For MnFeCoNi (P4mm), the share of Fe replaced by Cu is sought at which the volume per atom equals 11.90 Å³ to within 0.02 Å³. The calculations employ PBE and were run in the unnamed plane-wave code. Calculations can be carried out only at the following settings: 0, 25, 50, 75 and 100 %.

The initial run was made at 75 % and produced 11.56 Å³. As the value is too low and the direction of the dependence is not yet known, a second run followed at 50 %, with the result 11.69 Å³. A linear estimate from the last two results places the target at about 10 %. The run was made at 0 %, the closest setting available, and yielded 11.89 Å³. The tolerance is met, and the search is accordingly closed.